## The biaxial strain in the (0001) plane required for a set volume per atom in CuScO2 (R-3m)

Exercise: at which biaxial strain in the (0001) plane does the volume per atom of CuScO2 (R-3m) reach 13.669 Å³, within 0.040 Å³? We answer this with r2SCAN calculations in VASP 6.6.1. Consider only 0, +1.5, +3 and +4.5 %, since runs at any other setting are not possible here.

At 0 %, the calculation yields 12.824 Å³. With the value too low, the next setting is chosen on the side indicated by the fact that stretching a crystal usually gives it more volume. This is +3 %, and the result is 13.390 Å³. A straight line through the last two runs reaches the target at about +4.5 %. The nearest available setting is +4.5 %, which gives 13.673 Å³. Since this agrees with the target 13.669 Å³ within the tolerance, the search stops here.